The question is which of 11 films with (11-20) faces that contain arsenic has an electron affinity of 3.694 eV, within 0.040 eV. The electron affinity is calculated for one candidate at a time with WC in GPAW. Structural relaxation had been performed separately, with PBE, before the values reported here were computed.

The following table gives, for each candidate, the band gap taken from earlier calculations.

```
candidate          crystal structure   film  band gap (eV)
InBBiAs(11-20)                   R3m  4.1 Å          0.828
GaInSbAs(11-20)                  R3m  6.6 Å          0.229
Ga3SbAsP(11-20)                 P3m1  6.2 Å          0.321
GaInBiAs(11-20)                  R3m  8.9 Å          0.492
GaInAsN(11-20)                   R3m  3.8 Å          1.780
Ga2AsP(11-20)                    R3m  4.0 Å          1.757
Al2InSb2As(11-20)               P3m1  4.4 Å          1.465
Al3SbAs2(11-20)                 P3m1  8.3 Å          0.932
In2AsP(11-20)                   P3m1  4.3 Å          1.931
Ga2SbAs(11-20)                   R3m  4.2 Å          1.261
Ga2AsN(11-20)                   P3m1  7.3 Å          0.568
```

Earlier results show a trend for films with (11-20) faces that contain arsenic: those with a larger band gap mostly have a smaller electron affinity. Candidates are chosen with this in mind. The search starts with InBBiAs(11-20), for which the calculation gives 3.852 eV. The result lies above the target. Moving to a larger band gap, the next candidate is Al3SbAs2(11-20) (0.932 eV), which gives 4.080 eV. With Al3SbAs2(11-20), the search moved away from the target rather than toward it, in contradiction to the rule of thumb. Evidently more than the band gap is involved. The search is carried on from here. Since the value exceeds the target, the next candidate should have a larger band gap. The calculation for Al2InSb2As(11-20), whose band gap is 1.465 eV, gives 3.754 eV. On a linear estimate from the last two results, the target corresponds to a band gap of about 1.563 eV. The nearest remaining candidate is Ga2AsP(11-20), with 1.757 eV. It gives 3.705 eV. With this result inside the tolerance, the search identifies this crystal as the one sought.